Finding the biaxial strain in the (001) plane that gives InCo2CuO4 (C2/m) a target mean nearest-neighbour distance

The task was to determine at which biaxial strain in the (001) plane InCo2CuO4 (C2/m) has a mean nearest-neighbour distance of 1.966 Å to within 0.001 Å. I answered it with PET-OMat-S runs in UPET 0.3.1. My runs are restricted to a fixed set of settings, namely -1, 0, +1 and +2 %.

The first run, at 0 %, gave 1.960 Å. At this point the result is too low. I know that stretching a crystal usually moves its atoms apart, so the next setting to try is +2 %. It gave 1.973 Å. The linear estimate from the two latest runs is +0.9 %. Taking the nearest setting, +1 %, I obtained 1.966 Å. The result lies within the tolerance of the target, so no further runs are needed.